The electron affinity across films that contain magnesium: finding a match

Our goal is a crystal with an electron affinity of 2.59 eV, within 0.09 eV, among 11 films that contain magnesium. With r2SCAN in VASP, we calculate one candidate at a time until we find one. All calculations start from structures that were relaxed with PBE in a previous step. The following table shows the band gap for each candidate, as obtained in earlier calculations.

\begin{tabular}{lrrr}
\hline
candidate & crystal structure & film & band gap (eV) \\
\hline
MgSiSb2(010) & Pna2\_1 & 13.5 Å & 1.0 \\
BaMg2P2(11-20) & P-3m1 & 13.2 Å & 1.7 \\
MgZn2HgO4(11-20) & P3m1 & 8.4 Å & 1.0 \\
MgZnO2(110) & P4/mmm & 8.6 Å & 1.8 \\
CsMgICl2(11-20) & – & 7 Å, I at the surface & 4.2 \\
MgTe(10-10) & wurtzite & 4.0 Å & 3.4 \\
CsMgCl3(11-20) & – & 7 Å, Cl at the surface & 5.6 \\
LiMgH3(11-20) & R3c & 5.0 Å & 3.5 \\
MgPbO2(100) & P4/nmm & 9.6 Å & 1.8 \\
Mg2Zn8Te5S5(11-20) & – & 8 Å, Te at the surface & 2.8 \\
CaMgS2(10-10) & R-3m & 6.7 Å & 2.3 \\
\hline
\end{tabular}

The choice of candidates is guided by earlier results for films that contain magnesium, in which a larger band gap mostly comes with a smaller electron affinity.

As a first candidate we take MgSiSb2(010), which gives 4.14 eV. The result lies above the target. Following the rule of thumb, we pick a crystal whose band gap is larger, namely MgTe(10-10) (3.4 eV), and obtain 2.64 eV. This is the crystal we wanted, found after two runs.